# A target minimum direct gap among crystals of three elements

Which of these 11 crystals of three elements has a minimum direct gap of 1.37 eV, give or take 0.06 eV? We go through them one by one, computing the minimum direct gap with LDA in PySCF 2.15.1. All crystal structures had been relaxed with r2SCAN before these calculations were run. For every candidate the mean atomic mass is already known, and here it is:

| candidate | mean atomic mass (u) |
|---|---|
| Cd4Se3S (P-43m) | 89.8 |
| Rb3TeF (Pm-3m) | 80.6 |
| AlCuS2 (P6_3/mmc) | 38.7 |
| LaYO3 (P-6m2) | 55.2 |
| Pb2SeS (P4/nmm) | 131.4 |
| HfPdSn (half-Heusler) | 134.5 |
| GaTlTe2 (I4/mcm) | 132.3 |
| IrSbSe (P2_13) | 131.0 |
| LiZnAs (half-Heusler) | 49.1 |
| HfRhBi (half-Heusler) | 163.5 |
| ZrGe5Pb4 (I-4) | 128.3 |

We lean on earlier results for crystals of three elements here, which show that those with a higher mean atomic mass mostly have a smaller minimum direct gap.

1. The first candidate is IrSbSe, with a minimum direct gap of 1.55 eV.
2. We're above the target, so we pick HfPdSn, whose mean atomic mass of 134.5 u is higher. That gives 1.35 eV.

With that result, close to 1.37 eV, this crystal is the one the search was looking for.